Question for this entry: which of the 11 crystals of space group Pm reaches a longitudinal speed of sound of 5.4 km/s (within 0.1 km/s)? Each candidate gets its own SevenNet-l3i5 calculation in SevenNet. I list the known mean atomic mass of every candidate here:

| candidate | mean atomic mass (u) |
|---|---|
| Zn4TeSeS2 | 66.53 |
| AlGa3PN3 | 38.64 |
| Ti4W3MoSi8 | 66.48 |
| Ta3Al3N8 | 52.56 |
| In2Ag2S3O | 69.69 |
| Zn2Hg2Se3S | 100.11 |
| GaIn3As2N2 | 74.01 |
| MgZn5Cd2O8 | 44.00 |
| Ca2ZrSnO6 | 38.61 |
| AlGa2InO6 | 37.72 |
| VNi2Pd3Si2Ge | 68.49 |

Previous results for crystals of space group Pm link a higher mean atomic mass with a lower longitudinal speed of sound in most cases, and I choose the next candidate with that in mind.

Candidate 1 is In2Ag2S3O. Result: 3.2 km/s. Too low. I moved to AlGa2InO6, whose mean atomic mass is lower (37.72 u), and got 6.2 km/s. By a straight line through the last two points, the target lies at a mean atomic mass of about 46.25 u. Of the candidates left, MgZn5Cd2O8 is closest with 44.00 u. It gives 5.4 km/s. That matches 5.4 km/s within tolerance, so I have my crystal.